The change in volume per atom of MoS2 (R3m) should come to -3.02 % (tolerance 0.10 %). The pressure is varied, and each setting is calculated with PET-OMat-S+D3(BJ) in UPET. We can set up runs at 0.5, 1, 1.5 and 2 GPa and at no other setting.

Run 1, at 2 GPa, yields -4.03 %.

First run used the outermost setting, and the value was too low. That leaves settings on one side only. Next: 1.5 GPa, which gives -3.09 %.

Close enough to -3.02 %. Stopped after two runs.